# Selection from crystals of space group C2/m for a given volume per atom

Goal: among 11 crystals of space group C2/m, one with a volume per atom of 20.36 Å³, within 0.80 Å³. Candidates run one by one with PBE in VASP.

Each candidate with its known mean atomic mass:

| candidate | mean atomic mass (u) |
|---|---|
| ZrH5 | 16 |
| Ge4Bi2O | 103 |
| Ga5As3N2 | 60 |
| Ho3N | 127 |
| NbSnSe4 | 88 |
| NaP2 | 28 |
| AlH | 14 |
| Li2H7 | 2 |
| Os | 190 |
| Li3Cd2Pb2 | 94 |
| Si2F3 | 23 |

The choice is guided by earlier results for crystals of space group C2/m: where the mean atomic mass is higher, the volume per atom is mostly larger.

Run 1 is ZrH5, with volume per atom at 6.31 Å³.

That is too low, so the next candidate has a higher mean atomic mass: Ho3N, with 127 u. It gives 22.29 Å³.

The last two results, joined by a straight line, reach the target at a mean atomic mass of approximately 114 u. The next candidate is therefore Ge4Bi2O (103 u), giving 22.16 Å³.

This is too high, so a crystal with a lower mean atomic mass is taken next: NbSnSe4, whose mean atomic mass is 88 u. It gives 28.20 Å³.

Contrary to the guide, NbSnSe4 is further off. Mean atomic mass alone does not set the result. Continuing. To bring the result down, NaP2 was tried, having a lower mean atomic mass of 28 u. It gives 20.75 Å³.

This crystal lies within tolerance of the target, and the search is complete.